### Pressure and the volume per atom of LaYGa2O6 (P4/mmm)

For LaYGa2O6 (P4/mmm), the aim is a volume per atom of 11.63 Å³ within 0.03 Å³, reached by varying the pressure. The runs use SevenNet-l3i5 in SevenNet. Runs can be carried out at 0, 3, 6 and 12 GPa, and at no other setting.

The first run, at 12 GPa, gives 10.97 Å³. It is known that pressure lowers the volume per atom. As the result so far is too low, the search moves to 6 GPa, where the value is 11.28 Å³.

A linear estimate from the last two results places the target near -0.8 GPa. The closest setting available, 0 GPa, yields 11.64 Å³. The result therefore matches the target of 11.63 Å³ within the tolerance, and no further runs are needed.